## Adjustment of biaxial strain in the (10-10) plane to reach the required mean nearest-neighbour distance of TaNbN2 (P-6m2)

At which biaxial strain in the (10-10) plane does the mean nearest-neighbour distance of TaNbN2 (P-6m2) come to 2.1932 Å, within 0.0008 Å? Calculations with PBEsol in CP2K answer this. The accessible settings are limited to 0, +1.2, +2.4 and +3.6 %.

A first calculation at 0 % returns 2.1913 Å. Stretching a crystal usually moves its atoms apart. With the value too low, this points to +2.4 % as the next setting. Result: 2.1986 Å. With the target between the results at 0 % and +2.4 %, the intermediate setting +1.2 % is run next and gives 2.1953 Å. The results for the adjacent settings 0 % and +1.2 % enclose 2.1932 Å, yet each lies outside the tolerance. The closest result belongs to 0 % and amounts to 2.1913 Å. Joining the two results by a straight line gives an estimate of about +0.6 % for the target.

For reference, the runs described above are tabulated here in chronological order.

```
strain (%)	mean nearest-neighbour distance (Å)
0	2.1913
2.4	2.1986
1.2	2.1953
```